### Finding the biaxial strain in the (111) plane that gives LiCl (rock salt) its wanted minimum direct gap

For LiCl (rock salt), we search for the biaxial strain in the (111) plane that brings the minimum direct gap to 6.31 eV, within 0.03 eV. Each run uses PBEsol in VASP. The available runs use 0, +1, +2 and +3 %, and nothing lies in between.

At 0 %, the first calculation yields 6.37 eV. The search starts at the end of the available range, but the value there is too high. As a result, every remaining candidate lies on one side, and +2 % comes next. It yields 6.08 eV. The target falls between the values at 0 % and +2 %. We therefore choose +1 %, between the two, and get 6.22 eV. Between 0 % and +1 %, which sit next to each other among the settings, the result crosses 6.31 eV. Neither value lies within the tolerance, so the search ends without a match. 0 % gives the nearest result, 6.37 eV. Interpolating linearly, the target falls at about +0.4 %.